We determine the strain along [001] under uniaxial stress at which the minimum direct gap of BaLiF3 (cubic perovskite) reaches 6.535 eV, within 0.010 eV, using PBEsol calculations in VASP. Calculations are available only at 0, +1, +2 and +3 %.

At 0 %, the first calculation yields 6.610 eV.

The first run sat at the edge of the available settings and exceeded the target. The search therefore moved inward to +1 %, where the result was 6.537 eV.

The target of 6.535 eV is thus met within the tolerance, and the search stops here.